Determination of the biaxial strain in the (111) plane at which BP (zinc blende) attains a specified minimum direct gap

Calculations with evGW0@PBEsol in VASP 6.6.1 are used to establish the biaxial strain in the (111) plane that gives BP (zinc blende) a minimum direct gap of 4.256 eV, to within 0.030 eV. All crystal structures had first been relaxed with r2SCAN before the values were calculated. The available settings are restricted to -3.6, -2.4, -1.2 and 0 %.

The first run, at 0 %, gives 4.459 eV. The first run was made at an extreme of the available settings, and the value obtained was too high. Only the settings on one side therefore remain, and -2.4 % is taken next. It gives 4.038 eV. On a straight line through the last two results the target lies near -1.2 %. This is approximated by -1.2 %, which gives 4.266 eV. With this result inside the tolerance, the search is complete after three runs.